Among 12 crystals of space group P3m1, we look for one with a mean nearest-neighbour distance of 1.9672 Å, to within 0.0200 Å. Each candidate is calculated in turn with r2SCAN+SOC, using the unnamed plane-wave code.

For every candidate we already have the mean atomic mass, and the table gives it.

| candidate | mean atomic mass (u) |
|---|---|
| Si2Ge3C | 47.68 |
| ZnCdHgSe3 | 102.55 |
| ZrZnSeC | 61.90 |
| TaSi2C3 | 45.53 |
| GaAlAs2 | 61.64 |
| Ge3Sn2C | 77.89 |
| Ti3NbAl2N2 | 39.81 |
| Ga3SbN4 | 48.37 |
| AlInSbN | 69.39 |
| ZnCd2Se3 | 87.85 |
| ZnCd2Te3 | 112.17 |
| TaMo2SiC4 | 56.12 |

In earlier results for crystals of space group P3m1, the mean atomic mass and the mean nearest-neighbour distance mostly rise together: a higher mean atomic mass tends to come with a larger mean nearest-neighbour distance. This informs which candidate we take.

First we calculate AlInSbN and obtain 2.1567 Å. The result exceeds the target. Next comes TaMo2SiC4, with a lower mean atomic mass of 56.12 u, and it gives 1.9882 Å. The straight line through the two most recent results meets the target at a mean atomic mass near 54.47 u. So Ga3SbN4 is next, at 48.37 u, and it gives 1.9722 Å. So this is the crystal in question, and no further candidates need to be checked.